Using SevenNet with SevenNet-0, elastic constant C44 is calculated candidate by candidate to find which of 11 crystals of space group I4/mmm reaches 22 GPa within 3 GPa.

For each candidate, the mean nearest-neighbour distance from earlier calculations is shown below.

<table>
<tr><th>candidate</th><th>mean nearest-neighbour distance (Å)</th></tr>
<tr><td>Ce2AsO2</td><td>2.5174</td></tr>
<tr><td>Sr4P2O</td><td>2.6970</td></tr>
<tr><td>Zr4HfC2N3</td><td>2.3137</td></tr>
<tr><td>Fe2CoPt</td><td>2.5899</td></tr>
<tr><td>Mg5Cu2O7</td><td>2.1039</td></tr>
<tr><td>SrCaCo2O4</td><td>2.1291</td></tr>
<tr><td>TiAl2Co</td><td>2.6331</td></tr>
<tr><td>Ca2PdCl2O2</td><td>2.4071</td></tr>
<tr><td>Cs2Sr2BrCl5</td><td>3.1133</td></tr>
<tr><td>TiAl8Co4</td><td>2.4899</td></tr>
<tr><td>Mn2CuO3</td><td>2.1674</td></tr>
</table>

The choice of candidates relies on a trend from earlier results for crystals of space group I4/mmm: a larger mean nearest-neighbour distance mostly goes with a lower elastic constant C44.

For TiAl8Co4, the first candidate, the calculated elastic constant C44 is 40 GPa.

Next is TiAl2Co, whose mean nearest-neighbour distance of 2.6331 Å is larger. Its result is 20 GPa.

The result matches the target of 22 GPa, so this crystal is the one sought.